To identify a crystal with an ionisation energy of 5.399 eV (tolerance 0.070 eV) among 13 films with (010) faces, PBEsol calculations were run in the unnamed code for one candidate at a time. Earlier calculations had given the band gap of every candidate. These values are collected in the following table.

| candidate | crystal structure | film | band gap (eV) |
|---|---|---|---|
| ZnHg3Te2Se2(010) | Cm | 10.9 Å | 0.552 |
| Y2Hf2O7(010) | C2/m | 14.1 Å | 3.585 |
| CsCN(010) | Amm2 | 11.5 Å | 4.254 |
| Al4GaAs5(010) | Cm | 6.0 Å | 0.210 |
| TaNbO5(010) | P2_1/m | 3.8 Å | 2.777 |
| BaSrZn2S2O2(010) | Amm2 | 3.9 Å | 2.713 |
| Cd4HgTe4Se(010) | Imm2 | 11.4 Å | 0.808 |
| SrW2O6(010) | C2/m | 4.4 Å | 2.498 |
| ThTi2O6(010) | C2/m | 7.6 Å | 3.095 |
| AlGaIn2As4(010) | Cm | 10.4 Å | 0.767 |
| Li3Al2GaO6(010) | C2/m | 8.5 Å | 3.425 |
| Li3AlGa2Se3S3(010) | Cm | 16.5 Å | 1.047 |
| NbGaO4(010) | P2/c | 16.7 Å | 2.887 |

Among films with (010) faces, earlier results showed that the ionisation energy was mostly higher where the band gap was larger, and candidates were chosen accordingly.

The initial candidate, Y2Hf2O7(010), gave an ionisation energy of 5.654 eV.

As the last result was too high, the search moved to a smaller band gap and took ThTi2O6(010) (3.095 eV), giving 6.427 eV.

The result for ThTi2O6(010) moved away from the target, against the rule of thumb, so the band gap did not determine the outcome by itself. The search continued. The next candidate, Li3AlGa2Se3S3(010), was chosen for its smaller band gap of 1.047 eV, because the previous value was too high. It gave 5.412 eV.

With this result, the crystal that was looked for had been found.